Question: which of these 10 point defects in crystals that contain nitrogen reaches a defect formation energy of 1.61 eV, within 0.30 eV? We answer it with r2SCAN in VASP 6.6.1, one candidate per run. The table below shows the outward shift of the neighbours for each candidate. These values come from earlier calculations.

| candidate | crystal structure | defect | mean outward shift of neighbours (Å) |
|---|---|---|---|
| Ti3CN2 | I4/mmm | C vacancy, cell of 29 atoms | 0.1 |
| La3InN | Pm-3m | In vacancy, cell of 39 atoms | 0.1 |
| SiGe4SnN8 | C2/m | Si-on-Ge antisite (6-fold site), cell of 28 atoms | -0.1 |
| Al4In2P5N | Cm | Al vacancy (site 3 of 4), cell of 23 atoms | -0.6 |
| TaVN2 | P-6 | V vacancy (site 2 of 3), cell of 35 atoms | 0.1 |
| ScN | zinc blende | N vacancy, cell of 31 atoms | 0.1 |
| MgSiN2 | Pna2_1 | Mg vacancy, cell of 31 atoms | 0.2 |
| Zr2HfTiN4 | P4/mmm | Hf-on-Ti antisite, cell of 32 atoms | 0.0 |
| Ti5CN4 | C2/m | Ti vacancy (next to 2 C and 4 N), cell of 29 atoms | 0.1 |
| ScAlInN3 | P3m1 | Al-on-In antisite, cell of 24 atoms | -0.1 |

We use a trend from earlier results. In point defects in crystals that contain nitrogen, a larger outward shift of the neighbours usually comes with a higher defect formation energy. The search begins with the Al-on-In antisite in ScAlInN3, which gives -2.47 eV. The value is below the target. So the next crystal should have a larger outward shift of the neighbours. The Mg vacancy in MgSiN2 has 0.2 Å, and it gives 6.54 eV. A straight line through the last two results reaches the target at an outward shift of the neighbours of about 0.0 Å. The nearest remaining candidate is the Hf-on-Ti antisite in Zr2HfTiN4, with 0.0 Å. We get -0.34 eV. Too low. We move to a larger outward shift of the neighbours and choose the C vacancy in Ti3CN2, whose outward shift of the neighbours is 0.1 Å. The result is 1.43 eV. The search ends here, after four runs. This is the crystal we looked for.